This exercise finds the pressure giving ZnHgS2 (R3m) a lattice parameter a of 3.9002 Å, within 0.0050 Å. All runs are Stillinger-Weber calculations in LAMMPS. Only the settings 0, 2, 4 and 6 GPa are available for runs.

At 0 GPa, the first calculation yields 3.9997 Å.

It is known that pressure usually shortens the lattice parameters. The value so far is too high, so the next run uses 2 GPa, with a result of 3.9696 Å.

A straight line through the last two points hits the target at about 6.6 GPa. At 6 GPa, the closest available, we obtain 3.9036 Å.

This meets the target of 3.9002 Å within the tolerance, and the search stops.

The table below lists all runs described above, in the order in which they were made.

```
pressure (GPa)   a (Å)
0               3.9997
2               3.9696
6               3.9036
```